**Matching a target basal-plane Drude plasma energy among crystals of space group P3m1**

This search uses PBEsol in GPAW 26.7.0 to calculate the basal-plane Drude plasma energy of 15 crystals of space group P3m1, one at a time, until one comes to 7.632 eV within 0.200 eV.

For every candidate, earlier calculations provide the Fermi velocity, listed below.

```
candidate  mean Fermi velocity (×10⁵ m/s)
InAuPdSn                              8.0
NbMoSiC                               2.7
HfNbN                                 3.6
Al2NiCu                               5.5
AlNiRh                                4.4
TaMoAsC                               3.1
NbCrC                                 3.8
HfRuN                                 3.7
NbVC                                  2.4
InAgAuSb                              9.7
CuAgPt                                8.6
AgIrRuMo                              4.7
TiWN                                  5.5
Cu2AgRh                               3.8
InAuPdGe                              8.4
```

Among crystals of space group P3m1, a higher Fermi velocity has mostly gone with a higher basal-plane Drude plasma energy in earlier results. That is used here to pick candidates.

Candidate one is Al2NiCu, and it gives 5.783 eV. That is too low, so a crystal with a higher Fermi velocity is next: InAuPdSn, whose Fermi velocity is 8.0 ×10⁵ m/s. It gives 7.734 eV. This is the crystal we were looking for, found after two runs.